# Using the biaxial strain in the (010) plane to reach a given volume per atom for Cs3Rb2KBr3Cl3 (Cmm2)

The task is to find the biaxial strain in the (010) plane at which Cs3Rb2KBr3Cl3 (Cmm2) has a volume per atom of 37.49 Å³, within 0.08 Å³. The calculations are carried out with PBE in VASP. The set of available settings is limited to 0, +1.2, +2.4 and +3.6 %.

Starting at 0 %, we obtain 36.49 Å³. The current value is too low, and stretching a crystal usually gives it more volume. This points towards +1.2 %, where the result is 36.99 Å³. A straight line through the last two runs reaches the target at about +2.4 %. The nearest available setting is +2.4 %, which gives 37.50 Å³. This result is close enough to the target, so no further runs are needed.